Among 8 crystals of space group P-62m, one with an effective electron mass of 0.350 mₑ (tolerance 0.006 mₑ) is sought. Candidates are calculated one after the other with LDA in GPAW 26.7.0.

For each candidate, the band gap is already known from previous calculations. The values are:

```
candidate,band gap (eV)
SrLiP,1.1
CaLiP,1.2
K5SeCl3,0.6
NaSrP,1.2
K5SCl3,0.7
BaNaP,0.7
K5TeCl3,0.4
NaCaP,1.3
```

In earlier results for crystals of space group P-62m, crystals with a larger band gap were mostly found to have a smaller effective electron mass. This is taken into account when selecting the next candidate.

A first calculation, for K5SeCl3, yields 0.451 mₑ. This is too high, so a crystal with a larger band gap is next: CaLiP, whose band gap is 1.2 eV. It gives 0.347 mₑ. The search is complete after two runs, with this crystal as the result.